## Tuning the volume per atom of CuI (zinc blende) by share of Cu replaced by Ag

Target: a volume per atom of 26.345 Å³ (within 0.400 Å³) for CuI (zinc blende). The share of Cu replaced by Ag is varied and each setting is calculated with PBEsol in VASP 6.6.1. Calculations are available only at 0, 25, 50, 75 and 100 %.

The search begins at 75 % with a result of 31.532 Å³.

Above target, direction unknown: a run at 25 % gives 27.939 Å³.

The last two results, joined by a straight line, point to about 3 %. At 0 %, the nearest setting, the result is 26.234 Å³.

This meets the target: at 0 % the result is 26.234 Å³, after three runs.